# A search among crystals of space group P1 for a chosen formation energy

The question was which of 11 crystals of space group P1 had a formation energy of −0.689 eV/atom, within 0.100 eV/atom. The formation energy was calculated for one candidate at a time with MACE-MPA-0 in MACE 0.3.16. Earlier calculations had provided the volume per atom for every candidate. These values are given in the following table.

```
candidate,volume per atom (Å³)
Al3GaIn6B2Sb12,30.824
SiGe3N4O2,13.707
Al2Ga4As5P,23.185
Al6GaInB4As12,20.767
Si3GeN4O2,12.674
LaYSiGeO7,14.631
CaMgGe4O10,11.397
La8Se7SO4,24.402
La8SeS7O4,22.977
Al3In5O12,10.849
TaNb3P4,15.525
```

Previous results for crystals of space group P1 indicated that the volume per atom and the formation energy mostly rose together, with a larger volume per atom usually meaning a higher formation energy. This informed the selection.

The calculation for La8SeS7O4, the first candidate, gave −2.734 eV/atom.

As the result lay below the target, Al3GaIn6B2Sb12 was taken next for its larger volume per atom of 30.824 Å³, and it gave 0.041 eV/atom.

The result was too high. A candidate with a smaller volume per atom was therefore chosen, La8Se7SO4 at 24.402 Å³, and it gave −2.652 eV/atom.

The closest value obtained was 0.041 eV/atom, for Al3GaIn6B2Sb12. The results up to that point, read together with the rule used to choose candidates, indicated that the wanted crystal would have a volume per atom between 24.402 Å³ and 30.824 Å³. Because no remaining candidate had a volume per atom within that range, the search was concluded after three runs without a match.